## Searching titanium vacancies for a wanted defect formation energy

The search covers 9 titanium vacancies. Target: a defect formation energy of 13.16 eV, within 0.40 eV. Each run is one SevenNet-l3i5 calculation in SevenNet 0.13.0 for one candidate.

Earlier calculations give the outward shift of the neighbours of each candidate:

```
candidate  crystal structure                                       defect  mean outward shift of neighbours (Å)
Ti3VSi2C2               P3m1   Ti vacancy (site 2 of 3), cell of 31 atoms                                   0.1
ZrTi3O8                 Cmmm   Ti vacancy (site 2 of 2), cell of 23 atoms                                   0.1
TiZnO3                   R-3                 Ti vacancy, cell of 39 atoms                                   0.3
ZrTi2N3               I4/mmm                 Ti vacancy, cell of 29 atoms                                   0.1
HfTiB2                P2_1/m                 Ti vacancy, cell of 31 atoms                                   0.1
ScTiCo4                F-43m                 Ti vacancy, cell of 23 atoms                                   0.0
Ti5Si3              P6_3/mcm  Ti vacancy (15-fold site), cell of 31 atoms                                   0.0
TiTaC2                  Pmm2                 Ti vacancy, cell of 31 atoms                                   0.2
TiTaNbC3                P3m1                 Ti vacancy, cell of 23 atoms                                   0.1
```

We use a trend from earlier results. In titanium vacancies, the defect formation energy is mostly higher when the outward shift of the neighbours is larger.

First candidate: the Ti vacancy in HfTiB2. Result: 4.11 eV. This is too low. So the next crystal should have a larger outward shift of the neighbours. We take the Ti vacancy in TiZnO3, with outward shift of the neighbours 0.3 Å. It gives 13.35 eV. This is the crystal we wanted. It took two runs.